## Screening crystals that contain calcium by effective electron mass

Target: effective electron mass of 0.62 mₑ, tolerance 0.02 mₑ, among 13 crystals that contain calcium. Effective electron mass is computed per candidate, using PBEsol in Quantum ESPRESSO. Minimum direct gap of the candidates, from earlier calculations:

```
candidate                   minimum direct gap (eV)
Ca2MgCdI2N2 (Cmm2)                            0.653
CaPb2O5 (C2/c)                                0.456
SrCa2F6 (P-3m1)                               7.201
Ca2SiO4 (I4/mmm)                              5.076
CaZr2PbO6 (P4mm)                              3.411
Rb2CaHfSe4 (C2/m)                             1.024
Ca2RuH6 (Fm-3m)                               2.379
Ca4SbAsO (I4mm)                               1.228
NaCaBr3 (cubic perovskite)                    3.409
Ca3SeS2 (P-6m2)                               2.453
CaMgC2N4 (C2/m)                               4.198
Ca2OF2 (Cmmm)                                 3.305
CaZn2SeS2 (P3m1)                              1.597
```

Earlier results for crystals that contain calcium show that a larger minimum direct gap mostly comes with a larger effective electron mass. This guides the choice of candidate.

Run 1, Rb2CaHfSe4: 0.47 mₑ. The result is below target, so Ca3SeS2, with a larger minimum direct gap of 2.453 eV, is next. It gives 0.57 mₑ. A straight line through the last two results puts the target at a minimum direct gap of about 3.168 eV. Closest remaining: Ca2OF2 (3.305 eV), giving 0.61 mₑ. This crystal is the one the search was looking for.